This search targets an in-plane stress of -1.57 GPa, within 0.30 GPa, for ZrHf2Se6 (P-3m1). The variable is the biaxial strain in the (0001) plane, and PBE+D3(BJ) calculations in VASP 6.6.1 supply each value. We restrict the runs to -2.4, -1.2, +1.2 and +2.4 %, and no intermediate settings are computed.

A first run at +1.2 % returns 1.56 GPa.

The value so far is too high. Since more stretching needs more tensile stress, the search moves to -2.4 %, which gives -3.33 GPa.

The two most recent runs define a straight line that meets the target at about -1.1 %. The run at -1.2 %, the nearest available setting, gives -1.74 GPa.

This value, -1.74 GPa at -1.2 %, meets the target, and the search stops.